### Searching among crystals that contain silicon for a given density

We are given 13 crystals that contain silicon and wish to find one whose density lies within 0.2 g/cm³ of 5.6 g/cm³. The density is computed for a single candidate at a time, with PBE in GPAW.

The table lists the candidates together with their mean atomic masses, which are already known.

<table>
<tr><th>candidate</th><th>mean atomic mass (u)</th></tr>
<tr><td>Si2SnC5 (Cm)</td><td>29</td></tr>
<tr><td>NiPt3Si3Ge (Pm)</td><td>100</td></tr>
<tr><td>Si2Sn (Imma)</td><td>58</td></tr>
<tr><td>SiCO4 (C222_1)</td><td>17</td></tr>
<tr><td>Ti2SiGe (P4/mmm)</td><td>49</td></tr>
<tr><td>ZrSiGe (Fdd2)</td><td>64</td></tr>
<tr><td>Ti5SiN8 (R-3m)</td><td>27</td></tr>
<tr><td>Pt3Si7 (Im-3m)</td><td>78</td></tr>
<tr><td>TiTaSi2Ge2 (F222)</td><td>72</td></tr>
<tr><td>Ti4Si3Ge (P2/m)</td><td>44</td></tr>
<tr><td>Si3Ge3N8 (R3)</td><td>30</td></tr>
<tr><td>ZrTiNb2Si4 (Pmmm)</td><td>55</td></tr>
<tr><td>NbSiC2 (P6_3mc)</td><td>36</td></tr>
</table>

We are guided by earlier results for crystals that contain silicon: within this group, a higher mean atomic mass mostly goes with a higher density.

Starting with TiTaSi2Ge2, the calculation gives 7.8 g/cm³. The result is above the target. The next candidate should have a lower mean atomic mass, and Ti2SiGe, at 49 u, gives 5.3 g/cm³. The straight line through the last pair of results reaches the target at a mean atomic mass of about 52 u. We therefore take ZrTiNb2Si4, whose mean atomic mass is 55 u, and find 5.6 g/cm³. This is the crystal that meets the target of 5.6 g/cm³, and we stop after three runs.